The aim is to find which of 12 crystals of the Cu3Au type has a transverse speed of sound of 1.77 km/s, to within 0.07 km/s. The transverse speed of sound is calculated for one candidate at a time with r2SCAN in the unnamed code.

Previously calculated values of the volume per atom are as follows for each candidate.

| candidate | volume per atom (Å³) |
|---|---|
| LuAl3 | 17.98 |
| CoCu3 | 11.57 |
| NbIr3 | 14.82 |
| TiAl3 | 15.47 |
| AlCu3 | 12.07 |
| ThSc3 | 26.57 |
| LuGa3 | 18.06 |
| CoPt3 | 14.49 |
| Rh3Mo | 14.04 |
| ThSn3 | 26.67 |
| LuIn3 | 23.73 |
| TaPt3 | 15.65 |

Earlier results for crystals of the Cu3Au type show that those with a larger volume per atom mostly have a lower transverse speed of sound, which guides the choice of candidate.

The first calculation, for ThSc3, gives a transverse speed of sound of 2.38 km/s.

As the result is too high, the search moves to a larger volume per atom, choosing ThSn3 (26.67 Å³). This gives 1.82 km/s.

With this result the crystal sought has been found, and the search ends.